Choosing one of the films that contain cadmium by its ionisation energy

The question here was which of the 10 films that contain cadmium reaches an ionisation energy of 4.0 eV to within 0.1 eV. I used r2SCAN in VASP and calculated the candidates one after the other.

For each candidate, the band gap is known from earlier calculations, as shown in the following table.

| candidate | crystal structure | film | band gap (eV) |
|---|---|---|---|
| ZnCd2SeS2(100) | I-4m2 | 6.1 Å | 1.938 |
| MgZn3CdSe5(100) | Imm2 | 4.1 Å | 2.629 |
| MgZn2CdS4(010) | Cm | 7.8 Å | 3.034 |
| Cd4PbS5(010) | C2/m | 7.8 Å | 1.177 |
| Cd4TeSeS2(010) | Cm | 4.3 Å | 2.666 |
| ZnCdSe2(010) | Pmc2_1 | 7.2 Å | 2.046 |
| Cd4HgS5(11-20) | R3m | 6.2 Å | 1.876 |
| CdHg2Te3(11-20) | P3m1 | 9.2 Å | 1.164 |
| CdGeAs2(110) | I-42d | 8.6 Å | 0.807 |
| CsCd4As3(11-20) | R-3m | 11.2 Å | 0.211 |

I chose the next candidate based on earlier results for films that contain cadmium, where a larger band gap usually comes with a higher ionisation energy. I started with Cd4PbS5(010), which gave 5.2 eV. Because the result was too high, I looked for a smaller band gap and chose CsCd4As3(11-20) at 0.211 eV. I got 4.0 eV. I took this crystal as the answer, having made two runs.